Which of 11 crystals that contain gallium has a band gap of 0.7 eV within 0.1 eV is determined by PBE calculations in CP2K, one candidate at a time. All structures had been relaxed with LDA before these calculations.

The mean atomic mass of each candidate is already known:

| candidate | structure | mean atomic mass (u) |
|---|---|---|
| Mn2CrGaN | P4/mmm | 49 |
| Al3GaInN5 | R3m | 34 |
| Zn2AlGa2InO8 | Pm | 39 |
| ScAlGa2O6 | Cm | 31 |
| GaInS3 | Cm | 56 |
| GaInO3 | P6_3/mmc | 47 |
| Ga3Te | Fm-3m | 84 |
| GaInPt4 | P-6m2 | 161 |
| Al5GaN6 | P31m | 24 |
| Ga4CuRu | Pmmm | 74 |
| Ga3AlN4 | Cm | 37 |

The choice is guided by earlier results for crystals that contain gallium: where the mean atomic mass is higher, the band gap is mostly smaller.

The first candidate is Zn2AlGa2InO8, with a band gap of 1.6 eV.

Since the value exceeds the target, GaInS3 follows, with a higher mean atomic mass (56 u) and a result of 1.0 eV.

The last two results, joined by a straight line, point to a mean atomic mass of about 64 u. The nearest candidate left is Ga4CuRu (74 u), which gives 0.0 eV.

The search closes without a hit. Its rule and the data so far call for a mean atomic mass in the range 56 u to 74 u to reach 0.7 eV. No untried candidate lies in that range. The best result, from three runs, was 1.0 eV for GaInS3.